For Ge3N4 (P31c), the share of Ge replaced by Si was sought at which the volume per atom equalled 11.294 Å³ to within 0.060 Å³. The volume per atom was calculated with PET-OMat-S using UPET. Runs were possible only at the following settings: 0, 66.7, 75 and 100 %.

At 0 %, the initial calculation yielded 12.771 Å³. Because the opening run sat at an extreme of the range and its result exceeded the target, the search continued from the one side left open. Setting 75 % was tried next and yielded 11.167 Å³. Drawing a straight line through the two most recent results gave an estimate of about 69.1 %. At 66.7 %, the nearest setting available, the value was 11.328 Å³. The target was reached at 66.7 %, with a value of 11.328 Å³. The search had taken three runs.